We determine at what strain along [111] under uniaxial stress the mean nearest-neighbour distance of BP (zinc blende) comes to 1.917 Å within a tolerance of 0.002 Å. The calculations are carried out with PBEsol in VASP 6.6.1. Only the settings -3, -2, -1 and 0 % are admissible in the runs, which means that the search proceeds over these values alone.

The search opens with a run at 0 %, which gives 1.958 Å. As the current result is too high and stretching a crystal usually moves its atoms apart, the search continues on the side this indicates, with -1 %. That run gives 1.944 Å.

Drawing a straight line through the two most recent results, we estimate that the target is reached near -2.9 %. We therefore run at -3 %, the closest available setting, and obtain 1.917 Å. That is close enough to the target, so the search stops at this point, having taken three runs.